### Finding the right pressure for a chosen volume per atom in TiSi2 (Cmcm)

At which pressure does the volume per atom of TiSi2 (Cmcm) reach 12.9 Å³, within 0.2 Å³? Calculations with PBE in the unnamed plane-wave code can answer this. Runs were possible at a fixed set of settings only. These were -2, -1, 0, 3, 7, 15, 30, 50, 75 and 100 GPa.

A first calculation at 0 GPa gives 14.3 Å³.

It is known that pressure lowers the volume per atom. With the value too high, the search turns to 30 GPa. The result there is 12.2 Å³.

Draw a straight line through the last two points. It reaches the target near 20.0 GPa. At 15 GPa, the nearest option, the result is 13.0 Å³.

This is close enough to the target of 12.9 Å³. The search stops after three runs.

Below is a list of every run, from first to last.

```
pressure (GPa)  volume per atom (Å³)
0                               14.3
30                              12.2
15                              13.0
```